The aim of this search is to find the shear strain between [100] and [001] at which the maximum zone-centre phonon frequency without LO shift of NbAs (I4_1md) reaches 274.73 cm⁻¹, within 0.40 cm⁻¹. Each run is a PET-MAD-S 1.6 calculation in UPET. Calculations are possible at 0, +1.8, +3.6 and +5.4 %. Settings in between these values are not covered.

The first run, at 0 %, gives 270.50 cm⁻¹. The first run used the setting at one end of the available range, and its result was too low. Only settings on one side of it remain, so the next run uses +3.6 %, which gives 274.79 cm⁻¹. This result is within the tolerance, so the search ends here.